Strain along [111] under uniaxial stress needed for a chosen mean nearest-neighbour distance in GaP (zinc blende)

For GaP (zinc blende), I need the strain along [111] under uniaxial stress that brings the mean nearest-neighbour distance to 2.3225 Å, within 0.0010 Å. The runs use LDA in SIESTA 5.4.2. I can only run the calculation at -2, -1, 0, +1 and +2 %.

First run, at −1 %: 2.3342 Å.

I need to correct a value that is too high. Given that stretching a crystal usually moves its atoms apart, the setting to try is −2 %. It yields 2.3224 Å.

That is within the tolerance, so I stop here.